For AlSb (zinc blende), the biaxial strain in the (001) plane was sought at which the minimum direct gap equals 2.503 eV to within 0.020 eV, using GPAW 26.7.0 with GLLB-SC. The crystal structures used here had previously been relaxed with PBEsol. Runs can be carried out at 0, +0.5, +1 and +1.5 % and at no other settings.

At +0.5 %, the first calculation yielded 2.594 eV.
Being above the target, this value calls for a second run to show which way to go. At 0 %, 2.694 eV was obtained.
A straight line through the last two runs reaches the target at about +0.95 %. The nearest available setting, +1 %, gave 2.490 eV.
The required value of 2.503 eV is reproduced within the tolerance. No further settings were tried.

All runs described above are listed in the following table in the order in which they were carried out.

| strain (%) | minimum direct gap (eV) |
|---|---|
| 0.5 | 2.594 |
| 0 | 2.694 |
| 1 | 2.490 |